## Screening crystals of space group R3m that contain sulfur by maximum zone-centre phonon frequency without LO shift

Using UPET at the PET-OMat-S level, we looked for a crystal among 9 crystals of space group R3m that contain sulfur whose maximum zone-centre phonon frequency without LO shift is 316.5 cm⁻¹, within 2.0 cm⁻¹, one calculation at a time.

The table gives the bulk modulus of each candidate, taken from earlier calculations.

```
candidate,bulk modulus (GPa)
CdPb4Te4S,38.9
Cd5Hg3Se4S4,46.8
Zn3Cd2Te2S3,47.8
Cd3Hg2SeS4,49.3
Mg5Zn3Se7S,49.2
CdHgS2,51.1
Zn3Cd2TeS4,53.5
MgZn4Se4S,54.7
CdCuS2,62.0
```

Going by earlier results for crystals of space group R3m that contain sulfur, candidates with a higher bulk modulus should mostly have a higher maximum zone-centre phonon frequency without LO shift, so the choice is made on that basis. We began with Zn3Cd2Te2S3, which gives 304.9 cm⁻¹. The result is below the target, so we moved to Cd3Hg2SeS4, whose bulk modulus is higher at 49.3 GPa. It gives 276.0 cm⁻¹. Cd3Hg2SeS4 does not follow the rule of thumb: its result lies further from the target, so the bulk modulus alone is not enough. We continued. Since the value falls short, we chose MgZn4Se4S, with a higher bulk modulus of 54.7 GPa, and obtained 326.4 cm⁻¹. Linearly, the target should lie at a bulk modulus of about 53.6 GPa. The nearest remaining crystal is Zn3Cd2TeS4 (53.5 GPa), which gives 317.4 cm⁻¹. This crystal matches the target of 316.5 cm⁻¹, and the search stops.